Sought: a crystal among 8 elemental crystals whose minimum optical phonon frequency is 142.87 cm⁻¹, within 3.00 cm⁻¹. The minimum optical phonon frequency is obtained with PW91 in SIESTA, for one candidate at a time. Earlier calculations provide the volume per atom of every candidate. The values are shown below.

| candidate | structure | volume per atom (Å³) |
|---|---|---|
| Te | P3_121 | 35.0 |
| Ru | hcp | 13.8 |
| Mg | hcp | 22.9 |
| Rh | hcp | 14.2 |
| Ni | hcp | 10.9 |
| Y | hcp | 32.5 |
| Se | P3_121 | 27.7 |
| Pd | hcp | 15.4 |

A trend known from earlier results for elemental crystals was used: a larger volume per atom mostly goes with a lower minimum optical phonon frequency. First, Y is calculated, giving a minimum optical phonon frequency of 87.00 cm⁻¹. The last value lies below the target. Moving to a smaller volume per atom, Mg (22.9 Å³) is calculated, and 94.11 cm⁻¹ is obtained. With the result too low, Ni is taken next, as its volume per atom of 10.9 Å³ is smaller. It gives 141.01 cm⁻¹. The target 142.87 cm⁻¹ is thereby met, so this crystal was taken as the one looked for.